Finding the biaxial strain in the (0001) plane that gives Zn2SeS (P3m1) a chosen density

This section searches for the biaxial strain in the (0001) plane that gives Zn2SeS (P3m1) a density of 4.76 g/cm³, within 0.01 g/cm³, using LDA in CP2K. Runs are limited to 0, +1, +2 and +3 %, and no other setting can be chosen.

A first run at 0 % yields 4.96 g/cm³. The next run uses +1 %. It was chosen because the value so far is too high and because stretching a crystal usually lowers its density. The result is 4.89 g/cm³.

A linear estimate based on the last two runs points to about +2.9 %. At +3 %, the closest setting available, we obtain 4.76 g/cm³. That is close enough to 4.76 g/cm³ to fall within the tolerance, and the search stops after three runs.